Selecting among crystals of space group P2/m that contain silver by their lattice parameters c

Using VASP at the r2SCAN level, I search 8 crystals of space group P2/m that contain silver for a lattice parameter c of 6.468 Å, with a tolerance of 0.030 Å, calculating one candidate at a time. Below, the candidates are listed with their mean atomic mass, which is already known.

| candidate | mean atomic mass (u) |
|---|---|
| Al3Ni2Ag | 51.03 |
| ScAg2BiS4 | 74.74 |
| InAgAu2Sn4 | 136.43 |
| ScAg2SbS4 | 63.84 |
| Al3Co2Ag | 51.11 |
| ScAg2AsS4 | 57.98 |
| Al3Cu2Ag | 52.65 |
| LiGa2Ag | 63.56 |

I guide the selection by a trend seen in earlier results for crystals of space group P2/m that contain silver: a higher mean atomic mass mostly comes with a larger lattice parameter c.

For the first candidate, InAgAu2Sn4, the calculation gives 7.896 Å.

The result exceeds the target. I therefore choose Al3Ni2Ag, whose mean atomic mass is lower at 51.03 u, and obtain 6.486 Å.

The value agrees with 6.468 Å within the tolerance, so this crystal is the answer to the search.